Using GPAW with PBE, we search for the biaxial strain in the (001) plane at which the minimum direct gap of Zr3HfO8 (Amm2) equals 3.95 eV, allowing 0.01 eV. Runs can be performed at -0.75, 0, +0.75 and +1.5 %, but not at any intermediate setting.

At 0 %, the first result is 4.21 eV. Too high so far. To see which way to move, we add a run at +0.75 %, giving 4.11 eV. By a linear estimate the target lies near +1.95 %. The nearest setting we can use is +1.5 %, which gives 3.95 eV. The result falls within the tolerance, and no further runs are needed.